**Which pressure gives Si5GeC6 (P3m1) the mean nearest-neighbour distance we want?**

At which pressure does the mean nearest-neighbour distance of Si5GeC6 (P3m1) reach 1.8971 Å, to within 0.0009 Å? Calculations with PBE in VASP can answer that. The search is confined to 0, 2, 4 and 6 GPa, as these are the only settings at which runs can be made.

To begin with, a calculation at 0 GPa yields 1.9025 Å.

The result so far is too high, and physics points the way: pressure usually brings the atoms closer together. Moving accordingly to 2 GPa gives 1.8965 Å. Close enough: the search is complete.